## Selecting from crystals that contain gold by mean nearest-neighbour distance

The task is to find, among 13 crystals that contain gold, a crystal whose mean nearest-neighbour distance is 2.724 Å, to within 0.010 Å. Each candidate is calculated in turn with PET-OMAD-S in UPET.

For each candidate we already know the mean atomic mass, as the following table shows.

```
candidate       structure  mean atomic mass (u)
Ag9Au5               P3m1                 139.7
Ag2AuPd2             Aea2                 125.1
CuAu3Sn4             P2/m                 141.2
In2CuAu3SnBi2        P3m1                 157.9
CuAgAuSn             P3m1                 121.8
Zn3Au          Cu3Au type                  98.3
Ag2Au3               Immm                 161.3
NbAu7               Im-3m                 184.0
CuAu3Sn2             Immm                 148.6
AuPd4                R-3m                 124.5
ZnAu2SnSe4           Ama2                 111.7
AuCl             I4_1/amd                 116.2
CuAu              WC type                 130.3
```

For crystals that contain gold, a higher mean atomic mass has mostly gone together with a larger mean nearest-neighbour distance in earlier results. We use this to decide which candidate to try. We begin with ZnAu2SnSe4. Its mean nearest-neighbour distance comes out as 2.491 Å. That is too low, so the next candidate should have a higher mean atomic mass: CuAu3Sn4, at 141.2 u. It gives 2.726 Å. For CuAu3Sn4 we obtain 2.726 Å, which meets the target. In total the search needed two runs.